Among 10 crystals that contain tellurium, we look for a formation energy of -0.739 eV/atom with a tolerance of 0.020 eV/atom. The formation energy of each candidate is calculated with r2SCAN+D3(BJ)-ATM+SOC in the unnamed plane-wave code, one at a time. Earlier calculations give the volume per atom of each candidate, as listed below.

```
candidate	volume per atom (Å³)
Zn5CdTe6 (P31m)	29.20
CdCuAgGeTe4 (I-4)	29.97
Al4Te2SeS (P3m1)	27.33
Be5CdTe6 (P31m)	24.07
Zn3Be3TeSe5 (Cm)	20.62
CdAg2GeTe4 (I-42m)	31.83
ZnBeTeSe (P1)	22.42
CdCu2GeTe4 (I-42m)	28.29
Ga4Te2SeS (P3m1)	26.90
In4Te2SeS (P3m1)	32.03
```

To decide which candidate to try, we use what is known about crystals that contain tellurium. Earlier results show that those with a larger volume per atom mostly have a higher formation energy.

1. The first candidate is ZnBeTeSe. Its formation energy comes out as -0.610 eV/atom.
2. The result is above the target. The next choice is a crystal with a smaller volume per atom: Zn3Be3TeSe5, at 20.62 Å³. It gives -0.745 eV/atom.

No further crystals need to be checked, because this result is within the tolerance. This crystal is the one that was looked for.